# Identification of a crystal with a prescribed electron affinity among films with (11-20) faces

Which of 10 films with (11-20) faces has an electron affinity of 3.971 eV, within 0.030 eV, is examined here with PBEsol in VASP 6.6.1, the electron affinity being calculated for one candidate at a time. Prior to these calculations, the structures were relaxed with PBE. For each candidate, the band gap obtained in earlier calculations is given in the table below.

| candidate | crystal structure | film | band gap (eV) |
|---|---|---|---|
| CdHgTeS(11-20) | R3m | 8.9 Å | 0.947 |
| ZnCdSeS(11-20) | P3m1 | 4.1 Å | 2.498 |
| Ga3SbAs2(11-20) | P3m1 | 8.4 Å | 0.820 |
| CdS(11-20) | wurtzite | 12.6 Å | 1.544 |
| AlInSbAs(11-20) | P3m1 | 19.7 Å | 0.356 |
| Cd5Te2Se2S(11-20) | R3m | 4.5 Å | 1.935 |
| Al2CS(11-20) | R-3m | 6.4 Å | 0.436 |
| AlInP2(11-20) | R3m | 8.1 Å | 1.438 |
| Al2AsP(11-20) | P3m1 | 9.9 Å | 1.617 |
| SiC(11-20) | P-6m2 | 9.3 Å | 0.674 |

Earlier results indicate that, within films with (11-20) faces, the electron affinity mostly falls as the band gap rises: those with a larger band gap have a smaller electron affinity. The search was directed on this basis. For Cd5Te2Se2S(11-20), the first crystal calculated, the electron affinity comes out as 3.781 eV. To raise the result, a crystal with a smaller band gap is selected: CdS(11-20) (1.544 eV). Its calculation yields 4.536 eV. A straight-line estimate through the latest two results gives a band gap of about 1.837 eV. Of the candidates not yet calculated, Al2AsP(11-20) lies nearest, at 1.617 eV, and yields 3.970 eV. This crystal meets the target within the tolerance and is thus the one being looked for.